The task is to find, among 8 films that contain lead, a crystal whose electron affinity is 2.95 eV to within 0.04 eV. Candidates are computed one by one with PBE in CP2K.

From earlier calculations, the candidates have these values of band gap:

```
candidate	crystal structure	film	band gap (eV)
GePb4C3(11-20)	P3m1	7.9 Å	0.2
Pb2PF(11-20)	R-3m	8.3 Å	0.4
SnPb4S5(11-20)	R-3m	8.4 Å	1.1
BaSn2PbO6(100)	I-42m	5.8 Å	1.9
GePb(110)	zinc blende	4.6 Å	0.3
MgPbSeS(11-20)	R3m	6.1 Å	0.8
SnPb4Se5(11-20)	R-3m	8.7 Å	0.9
Pb5SeS4(010)	C2/m	4.3 Å	1.7
```

Among films that contain lead, a larger band gap has mostly gone together with a smaller electron affinity in earlier results, and we use this to choose. We calculate Pb2PF(11-20) first and obtain 3.59 eV. To bring the value down, we pick SnPb4S5(11-20), whose band gap of 1.1 eV is larger. This yields 3.25 eV. Fitting a straight line to the last two results gives a band gap of about 1.7 eV for the target. The best match left is Pb5SeS4(010), with 1.7 eV, and it gives 3.06 eV. Too high. The next candidate, BaSn2PbO6(100), has a larger band gap (1.9 eV) and gives 2.96 eV. The search is therefore over: this crystal meets the requirement.